Search among crystals of space group Cm for a given formation energy

Search among 16 crystals of space group Cm for a formation energy of −0.8878 eV/atom, within 0.1000 eV/atom. Each candidate is calculated separately with r2SCAN+D3(BJ), using the unnamed plane-wave code.

From earlier calculations, the volume per atom of every candidate is known. The values are:

| candidate | volume per atom (Å³) |
|---|---|
| Ga4Te3S | 28.24 |
| WMoO4 | 11.31 |
| NaHf2HO5 | 12.52 |
| NaZr2HO5 | 12.73 |
| ZrHf2Nb2S10 | 21.07 |
| AlGa2In3N6 | 13.09 |
| Zr3TiSe4S4 | 23.53 |
| Sb4Te3Se2S | 29.45 |
| AlGa2Tl3TeSe5 | 28.64 |
| Bi2TeSe2 | 31.37 |
| NaTi2HO5 | 11.14 |
| In3TeSeS | 31.23 |
| Mo3TeSeS4 | 19.67 |
| WMoTe4 | 25.65 |
| Bi4TeSe5 | 30.37 |
| ZrHf3Te5Se3 | 29.07 |

Among crystals of space group Cm, a larger volume per atom has mostly gone with a higher formation energy in earlier results. The search uses this as a guide.

1. First candidate: Ga4Te3S, with −0.4844 eV/atom.
2. The last result is too high, so the next candidate has a smaller volume per atom: WMoTe4, with 25.65 Å³. It gives −0.1905 eV/atom.
3. The result for WMoTe4 moved away from the target, against the rule of thumb. The volume per atom is therefore not all that counts. The search continues. Since the value exceeds the target, we move to a smaller volume per atom and take Mo3TeSeS4, whose volume per atom is 19.67 Å³. The result is −0.8757 eV/atom.

This crystal meets the target −0.8878 eV/atom within the tolerance, so it is the one sought. The search ends after three runs.